Screening crystals that contain carbon for a target minimum direct gap

The candidates are 8 crystals that contain carbon. The goal is a minimum direct gap of 7.172 eV, within 0.200 eV. Each candidate is calculated separately with LAK in VASP 6.6.1. PBEsol was used for an earlier relaxation of the crystal structures. Each candidate's mean atomic mass is available before the search starts. The values are as follows.

| candidate | mean atomic mass (u) |
|---|---|
| HfSi5Ge5C (Cm) | 57.8 |
| SiCO4 (P2_1) | 17.3 |
| GeCO4 (Cc) | 24.8 |
| HfSiC2 (P6_3mc) | 57.6 |
| CO2 (P6_222) | 14.7 |
| Al4C3 (R-3m) | 20.6 |
| SnC2O6 (C222) | 26.5 |
| VInC2 (R3m) | 47.4 |

Among crystals that contain carbon, a higher mean atomic mass mostly goes with a smaller minimum direct gap. The search uses this to choose the next candidate.

Candidate one is HfSi5Ge5C. It yields 0.930 eV. Since the value is too low, the next crystal needs a lower mean atomic mass. CO2 has a mean atomic mass of 14.7 u. Its calculated value is 7.219 eV. The sought crystal has been found. No further candidates are checked.